In this exercise I search 8 crystals of space group R-3c for a density of 7.5 g/cm³, within 0.1 g/cm³, calculating one candidate at a time with AM05 in Quantum ESPRESSO.

The following table gives the known mean atomic mass of every candidate.

| candidate | mean atomic mass (u) |
|---|---|
| YCoO3 | 39 |
| LiBiO3 | 53 |
| Lu2O3 | 80 |
| LiOsO3 | 49 |
| LaCoO3 | 49 |
| KBiO3 | 59 |
| MgOsO3 | 53 |
| Al2O3 | 20 |

For crystals of space group R-3c, a higher mean atomic mass has mostly gone with a higher density in earlier results, and this guides my choice.

The first candidate is YCoO3, and its density comes out as 6.5 g/cm³. This is too low, so I take a crystal with a higher mean atomic mass next: LaCoO3, whose mean atomic mass is 49 u. It gives 7.5 g/cm³. That fits 7.5 g/cm³ within the tolerance, and the search ends after two runs.